Which of 13 crystals that contain oxygen has a density of 4.02 g/cm³, within 0.20 g/cm³? The density is calculated one candidate at a time with SevenNet-0 in SevenNet 0.13.0.

For each candidate, the mean atomic mass is known in advance. The values are:

<table>
<tr><th>candidate</th><th>structure</th><th>mean atomic mass (u)</th></tr>
<tr><td>RuBiO3</td><td>R3m</td><td>71.6</td></tr>
<tr><td>MgZn2CdO4</td><td>P-42m</td><td>41.4</td></tr>
<tr><td>NbInSn2O6</td><td>P4/mmm</td><td>54.1</td></tr>
<tr><td>Na3BiO4</td><td>P2/c</td><td>42.7</td></tr>
<tr><td>MgZn3O4</td><td>Pm-3m</td><td>35.6</td></tr>
<tr><td>TiGeO4</td><td>Cmmm</td><td>30.7</td></tr>
<tr><td>ZrHf3O8</td><td>P2/m</td><td>62.9</td></tr>
<tr><td>TiCd2GeO6</td><td>R3</td><td>44.1</td></tr>
<tr><td>NaLi3H8Cl4O4</td><td>C2/m</td><td>12.9</td></tr>
<tr><td>Ca2ScNbO6</td><td>P4/mmm</td><td>31.4</td></tr>
<tr><td>Al2SiO5</td><td>Cmcm</td><td>20.3</td></tr>
<tr><td>Si4GeSnO12</td><td>C222</td><td>27.5</td></tr>
<tr><td>Zn4S3O</td><td>P-43m</td><td>46.7</td></tr>
</table>

Earlier results for crystals that contain oxygen show that those with a higher mean atomic mass mostly have a higher density. This guides the choice.

We start with NaLi3H8Cl4O4, which gives 1.74 g/cm³.

The result falls short of the target. We move to Ca2ScNbO6, with a higher mean atomic mass of 31.4 u, and get 3.91 g/cm³.

That is within the tolerance, so this crystal is the one sought. The search took two runs.